## Tuning the mean nearest-neighbour distance of Ir (fcc) by thickness of a film with (110) faces

Goal: a mean nearest-neighbour distance of 2.55 Å (within 0.01 Å) for Ir (fcc), reached by changing the thickness of a film with (110) faces. Calculations were done with r2SCAN in VASP. Only the settings 4.1, 8.1, 12.2 and 16.3 Å were available for the runs.

A first run was made at 16.3 Å and gave 2.66 Å. After the first run at the end of the range gave too high a value, the only settings left were on one side of it. We ran 8.1 Å next. The result was 2.61 Å. The direction was right, but the step fell short. We went further, to 4.1 Å, and got 2.55 Å. That result met the target of 2.55 Å, and no further runs were made.